The task is to find the biaxial strain in the (0001) plane at which Ni4Si3Ge (R3) has a volume per atom of 11.48 Å³, within 0.01 Å³, using r2SCAN in VASP 6.6.1. The choice is limited to -1, -0.5, 0, +0.5 and +1 %, since runs are possible only there.

The first result, at 0 %, is 11.54 Å³.

−1 % comes next and gives 11.43 Å³. It was chosen because the value so far is too high and stretching a crystal usually gives it more volume.

A straight line through the last two runs reaches the target at about −0.55 %. The nearest available setting, −0.5 %, gives 11.48 Å³.

This meets the target of 11.48 Å³ within the tolerance after three runs.